Selecting one of the crystals that contain lutetium by its minimum direct gap

Which of 10 crystals that contain lutetium has a minimum direct gap of 5.61 eV, within 0.10 eV? Candidates are calculated one at a time with PBE0@PBE in GPAW. The structures were not relaxed with the method used here but with PBEsol.

The mean atomic mass of each candidate is already known and is listed below.

| candidate | structure | mean atomic mass (u) |
|---|---|---|
| LiLuO2 | R-3m | 53.5 |
| RbLuAsI | R3m | 115.6 |
| LaLuMgO4 | I4mm | 57.5 |
| K2LuAgI6 | Fm-3m | 112.2 |
| LaLuO3 | P3m1 | 72.4 |
| LuAl2BiO6 | Fm-3m | 53.4 |
| Lu2AsN | P3m1 | 109.7 |
| LuAlGa2O6 | R3 | 43.7 |
| LuNbO4 | P2_1 | 55.3 |
| LuYMgO4 | I4mm | 50.3 |

Among crystals that contain lutetium, a higher mean atomic mass mostly goes with a smaller minimum direct gap. This is known from earlier results. We use it to choose the next candidate.

Candidate 1 is LuYMgO4. Its minimum direct gap is 5.97 eV.

The value lies above the target. The next choice is LaLuMgO4, with a higher mean atomic mass of 57.5 u. It gives 5.61 eV.

This value is within the tolerance. The search ends with this crystal, after two runs.